Finding the pressure that gives Ba2TiSnO6 (P4/mmm) a chosen band gap

Using PBEsol in VASP 6.6.1, I searched for the pressure at which Ba2TiSnO6 (P4/mmm) has a band gap of 3.042 eV, with a tolerance of 0.040 eV. In practice, runs were possible at the following settings and no others: 0, 4, 8 and 16 GPa.

The search began with a run at 8 GPa, giving 2.935 eV.

The value is below the target, but with only one result the direction is unclear, so I tried 16 GPa next, which gives 3.114 eV. No setting gave a result within the tolerance. The target of 3.042 eV lies between the results for 8 GPa and 16 GPa, which are neighbouring settings, but neither is close enough. The nearer of the two is 16 GPa, with 3.114 eV, and a straight line between the two results reaches the target at about 12.8 GPa.